This search determined the pressure at which the lattice parameter c of LuZrAu3Pt (Cm) equalled 7.2095 Å within 0.0200 Å, using PBE in the unnamed code. At no setting other than 0, 4, 8 and 16 GPa was a run possible.

The search began at 0 GPa, where the calculation gave 7.2582 Å.

The result up to this point was too high. Because pressure usually shortens the lattice parameters, the setting was changed to 8 GPa. This gave 7.1177 Å.

A straight line through the last two runs reached the target at about 2.8 GPa. The nearest available setting, 4 GPa, gave 7.1825 Å.

Neither 0 GPa nor 4 GPa gave a result within the tolerance, although the two settings were neighbours and their results enclosed the target of 7.2095 Å. Of the two, 4 GPa was closer, with 7.1825 Å. The target would have been reached at about 2.6 GPa on a straight line between them.